Search among films that contain tantalum for a specified density of states near the Fermi level

The aim is to identify, among 12 films that contain tantalum, one whose density of states near the Fermi level equals 1.19 states/eV per atom within 0.04 states/eV per atom. Each candidate is calculated separately in VASP using PBEsol.

Earlier calculations provide the mean nearest-neighbour distance for every candidate, as given in the following table.

| candidate | crystal structure | film | mean nearest-neighbour distance (Å) |
|---|---|---|---|
| Ta5Co9Ag6(0001) | – | 10 Å, Ag at the surface | 2.45 |
| ZrTaC2(11-20) | R-3m | 4.8 Å | 2.18 |
| Ta2NiPtB4(001) | – | 8 Å, Pt at the surface | 1.98 |
| Ta2MoCN2(010) | Amm2 | 18.2 Å | 2.04 |
| ZrTa2C3(001) | I4/mmm | 13.5 Å | 2.19 |
| TaHgS2(11-20) | R-3m | 8.3 Å | 2.49 |
| TiTaMo2(010) | Imm2 | 4.4 Å | 2.57 |
| Ta2Nb2Mo2C3(001) | C2/m | 14.0 Å | 2.13 |
| TaCu(10-10) | R-3m | 4.8 Å | 2.57 |
| Ta3Ga2(100) | P4/mbm | 3.4 Å | 2.69 |
| TaW6(10-10) | R-3 | 3.4 Å | 2.52 |
| Ta2Co9Mo(0001) | R-3m | 12.3 Å | 2.45 |

Earlier results for films that contain tantalum show that those with a larger mean nearest-neighbour distance mostly have a higher density of states near the Fermi level. This trend guides the choice of the next candidate.

Calculated first, Ta2Nb2Mo2C3(001) gives a density of states near the Fermi level of 0.52 states/eV per atom. With the value too low, TaW6(10-10) is chosen next for its larger mean nearest-neighbour distance of 2.52 Å. The calculation returns 1.19 states/eV per atom. With this result inside the tolerance, the crystal sought has been found after two runs.